The aim here is to find the biaxial strain in the (001) plane at which the volume per atom of TiNbGa2 (Pmmm) reaches 14.749 Å³, within 0.020 Å³. The calculations use LDA in GPAW. Calculations were possible only at -2.25, -1.5, -0.75 and 0 %.

Our first run is at −0.75 %, and it comes out at 15.003 Å³. The value so far is too high. Since stretching a crystal usually gives it more volume, the next setting should lie on the side that corrects this, so we try −1.5 %, which gives 14.869 Å³. From the last two runs, a linear estimate gives about −2.17 %. We take the nearest available setting, −2.25 %, and obtain 14.751 Å³. That is close enough to the target of 14.749 Å³, and the search stops after three runs.